**Biaxial strain in the (10-10) plane and the volume per atom of Ga3AlN4 (P3m1)**

The task is to find the biaxial strain in the (10-10) plane at which Ga3AlN4 (P3m1) has a volume per atom of 11.303 Å³, to within 0.010 Å³. Calculations with PBEsol, run in the unnamed plane-wave code, are used for this. The admissible settings are -0.5, 0, +0.5 and +1 %, and no values between them are computed.

The first run, at +0.5 %, gives 11.225 Å³.

The current value is too low, and stretching a crystal usually gives it more volume. Accordingly, +1 % is chosen next. It gives 11.301 Å³. The result lies within the tolerance of the target value, and the search stops after two runs.